**The volume per atom of ZnCu (CsCl type) as a function of biaxial strain in the (111) plane**

Problem: determine the biaxial strain in the (111) plane that gives ZnCu (CsCl type) a volume per atom of 12.646 Å³ ± 0.030 Å³. Method: PBEsol, as run in Quantum ESPRESSO. For this question, the available settings are -1, 0, +1 and +2 % only.

The search starts at 0 %. The result there is 12.270 Å³. The value so far is too low. Since stretching a crystal usually gives it more volume, the next setting is +2 %, which gives 12.626 Å³. The result lies within the tolerance of the target value, and the search stops after two runs.